### Searching crystals that contain hafnium for a target formation energy

This search asks which of 12 crystals that contain hafnium has a formation energy of -2.855 eV/atom, within 0.100 eV/atom. We calculate the formation energy with r2SCAN in the unnamed code, one candidate at a time.

Earlier calculations give the mean nearest-neighbour distance of each candidate, listed below.

```
candidate           mean nearest-neighbour distance (Å)
HfTaNbC3 (I4mm)                                  2.2358
HfTi2PbO6 (P4/mmm)                               2.0804
Hf4SiC3 (P6_3/mmc)                               2.3353
HfTi2GeO8 (Pmm2)                                 1.8873
HfTi3N4 (Pmmm)                                   2.1284
HfAl2W3C2 (P3m1)                                 2.2965
ZrHfTi2Si4 (P-1)                                 2.5295
ZrHfGe2O8 (I-4m2)                                1.8055
HfTi2MoSi4 (Pm)                                  2.4865
Zr4HfO10 (I4/m)                                  2.1964
BaSrZrHfO6 (Pmmm)                                2.2476
HfW2Si6 (C2/m)                                   2.6174
```

In earlier results, crystals that contain hafnium whose mean nearest-neighbour distance is larger mostly show a formation energy that is higher. The choice of candidates relies on this.

Hf4SiC3 comes first and gives a formation energy of -1.033 eV/atom. To bring the value down, the next candidate is HfTi2PbO6, with a smaller mean nearest-neighbour distance of 2.0804 Å. It gives -2.569 eV/atom. Since the value is too high, we move to a smaller mean nearest-neighbour distance and calculate HfTi2GeO8 (1.8873 Å), which yields -2.890 eV/atom. That matches the target of -2.855 eV/atom within the tolerance, and the search ends after three runs.